# Finding the biaxial strain in the (010) plane that gives SiGe (Pmma) a set maximum zone-centre phonon frequency without LO shift

Using Tersoff in LAMMPS, we searched for the biaxial strain in the (010) plane giving a maximum zone-centre phonon frequency without LO shift of 557 cm⁻¹ for SiGe (Pmma), to within 2 cm⁻¹. The available runs covered -3, -2, -1 and 0 % and no other settings.

Starting at 0 %, we obtained 511 cm⁻¹. With the first run at one end of the range and its value too low, the remaining settings all lay on one side. We ran −2 % next and obtained 542 cm⁻¹. Following a straight line through the previous two runs to about −3.0 %, we ran at the nearest setting, −3 %, and obtained 557 cm⁻¹. This was within the tolerance, and the search ended after three runs.